This section describes a search among 13 crystals of three elements for one whose density equals 7.4 g/cm³, within 0.3 g/cm³. Each candidate is calculated individually with PBEsol in the unnamed code.

The table below gives the known mean atomic mass of every candidate.

```
candidate,mean atomic mass (u)
Hf2AsP (P6_3/mmc),115.72
Zn2Cu5O7 (C2/m),40.03
Au4SO (P-43m),139.32
Si5Ge6Sn (P3m1),57.91
In2BiSb (R3m),140.09
Cu2GeTe3 (Imm2),97.09
VWO4 (I-4m2),49.80
Ta5V3N8 (Amm2),73.10
NiCuO2 (R-3m),38.56
Si5Ge2C5 (Cm),28.81
Gd2SbO2 (I4/mmm),93.65
Si3GeC (Cm),33.78
MgGeO3 (Cmcm),28.99
```

Earlier results for crystals of three elements show that those with a higher mean atomic mass mostly have a higher density. This relation is used to guide the choice of candidates.

Au4SO is taken as the first candidate. The calculated density is 11.5 g/cm³. As the result is too high, a candidate with a lower mean atomic mass is taken next. For Ta5V3N8 (73.10 u), the calculation gives 12.5 g/cm³. Against the expected trend, Ta5V3N8 lies further from the target than before. The mean atomic mass evidently does not determine the result alone, and the search proceeds. Being above the target, this result points to a crystal with a lower mean atomic mass. Si5Ge2C5, whose mean atomic mass is 28.81 u, gives 3.1 g/cm³. A linear estimate from the two most recent results puts the target near a mean atomic mass of 49.07 u. The nearest remaining candidate is VWO4 (49.80 u), which yields 8.1 g/cm³. A straight line through the last two results places the target at a mean atomic mass of about 46.86 u. Of the remaining candidates, Zn2Cu5O7 comes closest, at 40.03 u, and gives 7.2 g/cm³. With this result the search is complete after five runs. The crystal matches 7.4 g/cm³ within the tolerance.